We look for a longitudinal speed of sound of 2.469 km/s, within 0.200 km/s, among 11 crystals of space group R-3m. One crystal is calculated at a time. The method is PET-OMat-S, and the program is UPET. Previously calculated values of the volume per atom are shown below. Each row is one candidate.

```
candidate,volume per atom (Å³)
Hf7CN6,11.790
NbAlC2,10.675
CsLuS2,28.139
Nb7Fe6,14.803
Zr4HfN5,12.043
HfNbGe2,19.135
Pb2Se3S,29.205
Zr6TiN7,11.783
Hf3NbC4,12.216
Ni4CuAgSn2,14.024
Ga2AsP,18.369
```

Candidates are chosen with one trend in mind. In earlier results for crystals of space group R-3m, those with a larger volume per atom mostly show a lower longitudinal speed of sound.

First, Hf7CN6 is calculated. It gives 5.719 km/s.

This lies above the target. Next is CsLuS2, whose volume per atom is larger, at 28.139 Å³. Its result is 3.766 km/s.

This is too high. So a crystal with a larger volume per atom is next: Pb2Se3S, with 29.205 Å³. It gives 2.554 km/s.

The search is complete after three runs. This crystal meets the target.